A crystal with the target effective hole mass among crystals that contain nitrogen

Which of 13 crystals that contain nitrogen has an effective hole mass of 0.87 mₑ, within 0.06 mₑ? To answer this, I calculated the effective hole mass of one candidate after another with PBE in VASP 6.6.1.

For reference, the candidates and their minimum direct gap, known from earlier calculations, are:

```json
[
  {"candidate": "MgGa2N2", "structure": "R-3m", "minimum direct gap (eV)": 1.40},
  {"candidate": "Hf2SnN4", "structure": "Imma", "minimum direct gap (eV)": 1.66},
  {"candidate": "Al5BN6", "structure": "P3m1", "minimum direct gap (eV)": 4.01},
  {"candidate": "Al2Ga5N7", "structure": "R-3m", "minimum direct gap (eV)": 1.32},
  {"candidate": "ScAl3In4N8", "structure": "Cm", "minimum direct gap (eV)": 0.98},
  {"candidate": "YAlGa4N6", "structure": "Cm", "minimum direct gap (eV)": 2.11},
  {"candidate": "Sc3Al2BN6", "structure": "P3m1", "minimum direct gap (eV)": 2.70},
  {"candidate": "Si5PbN8", "structure": "I-4", "minimum direct gap (eV)": 2.21},
  {"candidate": "YScAl2Ga4N8", "structure": "I-4m2", "minimum direct gap (eV)": 2.19},
  {"candidate": "MgGeC2N4", "structure": "C2/m", "minimum direct gap (eV)": 1.55},
  {"candidate": "YAlN2", "structure": "R3m", "minimum direct gap (eV)": 2.40},
  {"candidate": "ScGa6InN8", "structure": "P-42m", "minimum direct gap (eV)": 1.51},
  {"candidate": "Cs2CdFeSi6N6", "structure": "Fm-3m", "minimum direct gap (eV)": 1.94}
]
```

For crystals that contain nitrogen, earlier calculations show that the effective hole mass mostly rises with the minimum direct gap: a larger minimum direct gap usually comes with a larger effective hole mass. This guided my choice.

The first candidate is YAlN2, whose effective hole mass comes out as 2.43 mₑ. Since the result exceeds the target, the next candidate has a smaller minimum direct gap. I took Al2Ga5N7 (1.32 eV) and obtained 0.74 mₑ. Linearly, the last two results suggest a minimum direct gap of roughly 1.40 eV. The nearest remaining candidate, MgGa2N2 (1.40 eV), gives 0.29 mₑ. The result of MgGa2N2 departs from the expected trend and moves away from the target, so more than the minimum direct gap is involved. The search went on. Since the result falls short of the target, the next candidate has a larger minimum direct gap. I took YScAl2Ga4N8 (2.19 eV) and obtained 1.52 mₑ. A straight line through the last two results puts the target at a minimum direct gap of about 1.77 eV. Of the remaining candidates, Hf2SnN4 comes nearest (1.66 eV), and it gives 0.57 mₑ. Drawing a straight line through the two most recent results gives a minimum direct gap of roughly 1.83 eV. I therefore calculated Cs2CdFeSi6N6 (1.94 eV), the nearest candidate left, and obtained 0.89 mₑ. This crystal is therefore the one I was looking for.